For Ba2LaRuO6 (P-1), the question is which biaxial strain in the (010) plane gives a density of 6.525 g/cm³, with a tolerance of 0.005 g/cm³. The runs use r2SCAN in VASP 6.6.1. Calculations are available only at -2.4, -1.6, -0.8 and 0 %.

The search begins at 0 %, which gives 6.468 g/cm³. The value found up to this point is too low. Stretching a crystal usually lowers its density, so the search moves to -1.6 %, where the result is 6.528 g/cm³. The target is reached within the tolerance, and the search finishes here.